Which of 11 crystals of four elements reaches an effective electron mass of 0.101 mₑ, within 0.020 mₑ? Candidates are calculated one after another with r2SCAN in VASP. Geometries come from an earlier relaxation with PBE. The candidates and their band gaps, from earlier calculations:

```
candidate,band gap (eV)
Ca2ZrHfO6 (P4/mmm),4.02
YAl2Ga3N6 (Cm),2.41
Si6GeSnO16 (C2/m),3.89
LuYAl2O6 (Pm),4.43
La2ScGaO6 (P4/mmm),3.36
ZrHfPb2O6 (R3m),3.50
SrLi3AlTe4 (P-43m),1.94
Mg4HfSiO8 (C2/m),3.91
SiGeSn2O8 (Pm),1.86
Zr2TiSi3O12 (P2),4.65
AlGa5Sb3P3 (Cm),0.43
```

Among crystals of four elements, a larger band gap has mostly gone with a larger effective electron mass in earlier results. The search uses this to choose candidates.

Si6GeSnO16 is calculated first and gives 0.436 mₑ. ZrHfPb2O6 follows, chosen for its smaller band gap of 3.50 eV. Result: 0.366 mₑ. Linear estimate: band gap near 2.02 eV. The nearest remaining candidate, SrLi3AlTe4 at 1.94 eV, gives 0.333 mₑ. To bring the value down, SiGeSn2O8 (band gap 1.86 eV, so smaller) is tried: 0.244 mₑ. The value is too high. AlGa5Sb3P3, whose band gap is smaller at 0.43 eV, gives 0.095 mₑ. With this result inside the tolerance, this crystal is the answer. The search ends.